At which biaxial strain in the (0001) plane does the minimum direct gap of La2LuYO6 (P3m1) reach 6.32 eV, within 0.01 eV? We answer this with B3LYP calculations in Quantum ESPRESSO. Before these calculations, all structures had been relaxed with PBEsol. Runs are only possible at the settings -2.25, -1.5, -0.75 and 0 %.

The search begins at −1.5 %, with a result of 6.28 eV. The result lies below the target. To find the direction, a second run at −2.25 % follows, giving 6.32 eV. This meets the target of 6.32 eV within tolerance, and the search ends after two runs in total.